# Matching a desired volume per atom across crystals of two elements

To find a crystal among 10 crystals of two elements with a volume per atom of 13.193 Å³ (within 1.000 Å³), candidates were calculated one after another at the PBE+SOC level using the unnamed code. For every candidate, the mean atomic mass was available beforehand and is given below.

\begin{tabular}{lrr}
\hline
candidate & structure & mean atomic mass (u) \\
\hline
BaTe & P6\_3/mmc & 132.5 \\
CdF2 & fluorite & 50.1 \\
PbF2 & fluorite & 81.7 \\
PbTe & CsCl type & 167.4 \\
NiO & rock salt & 37.3 \\
ScTe2 & fluorite & 100.1 \\
TlF & rock salt & 111.7 \\
PbS & zinc blende & 119.6 \\
SrO & rock salt & 51.8 \\
OsSi & CsCl type & 109.2 \\
\hline
\end{tabular}

Earlier results for crystals of two elements show that those with a higher mean atomic mass mostly have a larger volume per atom. This guides the choice among the candidates. For the first candidate, PbS, the calculation gives 36.721 Å³. The value lies above the target, and the next candidate, SrO, has a lower mean atomic mass of 51.8 u. It yields 17.526 Å³. With the result above the target, we turned to NiO, whose mean atomic mass of 37.3 u is lower, and found 9.601 Å³. On a linear estimate from the two most recent results, the target corresponds to a mean atomic mass near 43.9 u. The closest remaining candidate is CdF2, at 50.1 u. Its result is 13.724 Å³. Since this lies within the tolerance, this crystal is the one that was looked for, and four runs were needed in all.